Here are 13 crystals of space group P3m1. We want one whose minimum optical phonon frequency comes to 29.0 cm⁻¹, within 2.0 cm⁻¹. Candidates are calculated one after another with revPBE in SIESTA 5.4.2.

The following table shows the mean nearest-neighbour distance of each candidate. These values come from earlier calculations.

```
candidate	mean nearest-neighbour distance (Å)
InAgPCl	2.5361
ZnPbS2	2.5433
GaBSb2	2.4366
Al3As2P	2.4471
GaInSb2	2.7824
MgSnN2	2.0938
ZnHgS2	2.4644
MgSnAs2	2.6497
CdZnS2	2.4529
MgZnS2	2.4281
Pb2SeS	3.0026
LiCrAsI	2.7269
ZnSnN2	2.0877
```

Earlier results for crystals of space group P3m1 show a pattern. Those with a larger mean nearest-neighbour distance mostly have a lower minimum optical phonon frequency. That helps steer the search.

The first candidate is LiCrAsI. Its minimum optical phonon frequency comes out at 79.8 cm⁻¹.

The result is too high. The next pick is Pb2SeS, with a larger mean nearest-neighbour distance of 3.0026 Å. It returns 29.8 cm⁻¹.

This crystal is the one the search was looking for.